# Finding the pressure that gives CdSe (wurtzite) its target bulk modulus

At which pressure does the bulk modulus of CdSe (wurtzite) hit 62 GPa, within 1 GPa? We find out by running PBEsol calculations in VASP. For this study, runs are limited to 0, 2, 4 and 6 GPa, with nothing in between.

Our first run is at 0 GPa. It comes out at 52 GPa. The starting run used an end-of-range setting, and the result undershot. Only one side is left to try, so 4 GPa comes next, with a result of 70 GPa. From the last two runs, a linear estimate lands at about 2.2 GPa. The closest setting we can use is 2 GPa. Result: 61 GPa. That result is within the tolerance, which wraps up the search after three runs.